Matching a chosen effective electron mass among crystals of space group P3m1 that contain nitrogen: a worked exercise

There are 8 candidates, all of them crystals of space group P3m1 that contain nitrogen. We want one with an effective electron mass of 0.27 mₑ, accurate to 0.01 mₑ. The calculations use PBE, run in VASP. The geometries used here come from an earlier relaxation with PBEsol.

We already know the minimum direct gap for every candidate from earlier calculations. They are collected in the following table.

```
candidate      minimum direct gap (eV)
ScAl2InN4                        1.600
Al3InN4                          1.420
Y3ScGa4In4N12                    1.413
ScGaN2                           2.467
InBN2                            0.841
ScAlInN3                         2.269
ZnSiN2                           0.753
ScGaInN3                         1.811
```

For crystals of space group P3m1 that contain nitrogen, earlier results link the minimum direct gap to the effective electron mass. A larger minimum direct gap mostly comes with a larger effective electron mass. The search follows this trend.

The first candidate is ScGaInN3. Its effective electron mass comes out as 0.38 mₑ. That value is too high. A smaller minimum direct gap should help, so we try Y3ScGa4In4N12 (1.413 eV). The result is 0.17 mₑ. The linear estimate gives a minimum direct gap of 1.603 eV. The best match left is ScAl2InN4, at 1.600 eV. The calculation gives 0.29 mₑ. We draw a straight line through the last two results. It reaches the target near a minimum direct gap of 1.569 eV. The closest candidate left is Al3InN4 (1.420 eV), which gives 0.26 mₑ. The tolerance is met. We have found the crystal after four runs.